So, for Al2AsP (P-4m2): which thickness of a film with (100) faces brings its minimum direct gap to 1.211 eV, to within 0.030 eV? We'll work it out with LDA, using CP2K 2026.2. Before any of this, the crystal structures were relaxed using PBE. We can only run it at 6, 9.9, 13.9 and 17.9 Å, so those are the settings to pick from.

First try: 9.9 Å, which gives 1.134 eV. The value is below the target, but one run doesn't tell us which way to move. At 17.9 Å we get 1.344 eV. Somewhere between 9.9 Å and 17.9 Å is where we want to be. At 13.9 Å, which lies in that range, we get 1.220 eV. That's within the tolerance of the target, so we can stop here.